Target width of the top valence band for SiO2 (rutile): a search over biaxial strain in the plane normal to [001]

Here the biaxial strain in the plane normal to [001] is varied until the calculated width of the top valence band of SiO2 (rutile) lies within 0.02 eV of 2.77 eV. All runs use r2SCAN in the unnamed plane-wave code. No runs can be made between the listed settings, which are -2.45, 0, +1.06, +1.25, +4.55 and +4.78 %.

The first run, at 0 %, gives 2.71 eV. As the result is too low and the direction of change is not yet known, the workflow tries +1.25 % next and obtains 2.65 eV. The linear estimate from the last two runs is about -1.25 %. Taking the nearest available setting, -2.45 %, the calculation gives 2.78 eV. The result is within the tolerance, so the workflow accepts it and stops the search.